**Searching crystals of space group Pmmm for a given maximum zone-centre phonon frequency without LO shift**

Among 11 crystals of space group Pmmm, I look for one with a maximum zone-centre phonon frequency without LO shift of 899.6 cm⁻¹, allowing 20.0 cm⁻¹ either way. Each candidate is calculated separately with PET-OMat-S in UPET. I start from the mean nearest-neighbour distance of each candidate, known from earlier calculations:

| candidate | mean nearest-neighbour distance (Å) |
|---|---|
| Mn2FeNi3 | 2.511 |
| MnCoNiPd | 2.587 |
| Cr3GeO8 | 1.919 |
| Ni3Au | 2.488 |
| Mn2AlAu | 2.672 |
| Nb3Al5 | 2.751 |
| Cr3SiO8 | 1.863 |
| Cr3SnO8 | 1.951 |
| Ti4TaNb2Al9 | 2.828 |
| HfTa3C4 | 2.247 |
| Cr3TlB4 | 2.042 |

For crystals of space group Pmmm, earlier results suggest that the maximum zone-centre phonon frequency without LO shift is mostly lower where the mean nearest-neighbour distance is larger. I let this guide the search.

1. I begin the search with Ti4TaNb2Al9 and obtain a maximum zone-centre phonon frequency without LO shift of 327.8 cm⁻¹.
2. The result lies below the target. Next I take Cr3TlB4, with a smaller mean nearest-neighbour distance of 2.042 Å, and obtain 895.5 cm⁻¹.

This crystal meets the requirement, so no further candidates need to be checked.